### Films with (110) faces that contain oxygen screened for a target work function

The goal is a work function of 4.9 eV, within 0.2 eV, and the candidates are 14 films with (110) faces that contain oxygen. Calculations with PBEsol in the unnamed code are done for one candidate at a time. From earlier calculations, the mean nearest-neighbour distance is already known for each candidate. The values are as follows.

```
candidate	crystal structure	film	mean nearest-neighbour distance (Å)
Co2As2O7(110)	C2/m	5.0 Å	1.76
Ti4CO(110)	I4_1md	9.9 Å	2.06
Zn2CuPbO4(110)	–	8 Å, Pb at the surface	1.90
WO2(110)	–	10 Å, O at the surface	1.94
Mg5Ni2O7(110)	–	10 Å, Ni at the surface	2.04
Ce2Eu3O5(110)	–	9 Å, Ce at the surface	2.40
Hf2SeO3(110)	–	11 Å, Se at the surface	2.13
ZrTi2N2O(110)	I4mm	6.6 Å	2.07
NiAsO4(110)	I4_1md	13.2 Å	1.82
Ti8Cr4C3O3(110)	–	7 Å, Cr at the surface	2.03
Ag2O3(110)	Fdd2	4.0 Å	1.98
Ti8Mn4C3O3(110)	–	7 Å, Mn at the surface	2.02
MoO2(110)	fluorite	8.7 Å	2.06
W3SO5(110)	–	10 Å, S at the surface	2.00
```

Among films with (110) faces that contain oxygen, a larger mean nearest-neighbour distance has mostly gone together with a smaller work function in earlier results, and the search uses this to choose the next candidate. First, MoO2(110) is calculated, giving 3.9 eV. The result is below the target. We therefore move to a crystal with a smaller mean nearest-neighbour distance, namely WO2(110) (1.94 Å), which gives 4.9 eV. This crystal meets the requirement, and the search ends here.